The question: which of 14 crystals that contain selenium has a band gap of 1.18 eV, within 0.08 eV? The band gap is calculated with HSE06 in VASP, for one candidate at a time. The calculations used structures already relaxed with a different method, PBEsol. The mean atomic mass of each candidate is known in advance. Here it is.

```
candidate      structure  mean atomic mass (u)
Pb4SeS3             R-3m                125.49
Au2HgSnSe3S           Cm                122.78
Cd2SeS             P-6m2                 83.96
Mg2Cd2HgSe4S          Pm                 82.20
Sc2Ge2Te3Se2          Cm                 86.21
Cd5Se4S              R3m                 91.00
GePbSeS              R3m                 97.72
Al2CuAgSe4           I-4                 67.66
WSe3              P4/mbm                105.19
MgCd4Te3Se2        I-4m2                101.47
Mg8Hg4Te7Se4S       P3m1                 93.25
AlInSe3               Cc                 75.74
Hf3SiSe8            C2/m                 99.61
Mg3ZnSe4            P3m1                 56.77
```

Earlier work on crystals that contain selenium helps here. In those crystals, the band gap mostly falls as the mean atomic mass rises. So we pick candidates accordingly. Al2CuAgSe4 comes first. Its band gap is 2.19 eV. This is above the target. Next comes Cd5Se4S, whose mean atomic mass is higher: 91.00 u. It gives 1.60 eV. Drawing a straight line through the last two results suggests a mean atomic mass of about 107.61 u. Next is WSe3, which comes nearest with 105.19 u. It returns 0.78 eV. A straight line through the last two results puts the target at a mean atomic mass of about 98.27 u. Of the candidates left, GePbSeS comes nearest, at 97.72 u, and it gave 0.47 eV. Against the rule of thumb, GePbSeS takes us further from the target. The mean atomic mass is clearly not the only factor. We keep going. A lower mean atomic mass should bring the value up. So we try Mg8Hg4Te7Se4S, at 93.25 u. The result is 1.18 eV. The search ends here. This crystal is the one.